SiGe (wurtzite): finding the strain along [1-100] under uniaxial stress that gives the wanted mean nearest-neighbour distance

The question is at what strain along [1-100] under uniaxial stress the mean nearest-neighbour distance of SiGe (wurtzite) reaches 2.3932 Å, to within 0.0010 Å. It is answered by calculations with PBEsol in GPAW 26.7.0. Worth bearing in mind that runs are limited to -2.25, -1.5, -0.75 and 0 %.

The first run, at 0 %, gives 2.4012 Å. Because stretching a crystal usually moves its atoms apart, and the current value is too high, -0.75 % is the setting to try next. It gives 2.3928 Å. That is near enough to 2.3932 Å. Search finished after two runs. If one interpolates between the runs, the setting for exactly 2.3932 Å comes out near -0.714 %.